Targeting a given effective hole mass within crystals that contain antimony

Which of 8 crystals that contain antimony reaches an effective hole mass of 0.18 mₑ, to within 0.01 mₑ? Candidates are calculated in turn with PBEsol in the unnamed code. The table below lists the minimum direct gap of every candidate, taken from earlier calculations.

```
candidate	minimum direct gap (eV)
Na3Sb (P6_3/mmc)	0.427
Al4SbAs3 (Cm)	1.049
Al2In2SbP3 (Amm2)	0.548
Al2Ga2SbAs3 (Amm2)	0.308
Al2GaInSbP3 (P1)	0.657
CrSbO3 (R3c)	1.438
Al4SbAs2P (P3m1)	0.495
Li9Bi2Sb (Immm)	0.586
```

Among crystals that contain antimony, a larger minimum direct gap mostly goes with a larger effective hole mass, according to earlier results. The search uses this trend to pick the next candidate.

Al2Ga2SbAs3 comes first and gives 0.11 mₑ. With the result below the target, the search moves to a larger minimum direct gap and takes Al4SbAs2P (0.495 eV), which gives 0.27 mₑ. A straight line through the last two results puts the target at a minimum direct gap of about 0.390 eV. Of the remaining candidates, Na3Sb comes nearest with 0.427 eV and gives 0.18 mₑ. With this result the crystal sought is found, and no further candidates are examined.